This search varies the pressure for AlHgO2 (R-3m) until its lattice parameter c comes within 0.02 Å of 18.83 Å. Each run uses PBEsol in Quantum ESPRESSO 7.5. Runs are possible only at 0, 2, 4 and 8 GPa.

The first try uses 0 GPa and yields 19.31 Å. The value so far is too high. Since pressure usually shortens the lattice parameters, the next run uses 2 GPa. It gives 19.17 Å.

A straight line through the last two runs reaches the target near 6.9 GPa. The nearest available setting is 8 GPa, which gives 18.84 Å. With this result inside the tolerance, the search ends. It takes three runs in all.

This table collects the runs described above and keeps their original order.

```
pressure (GPa),c (Å)
0,19.31
2,19.17
8,18.84
```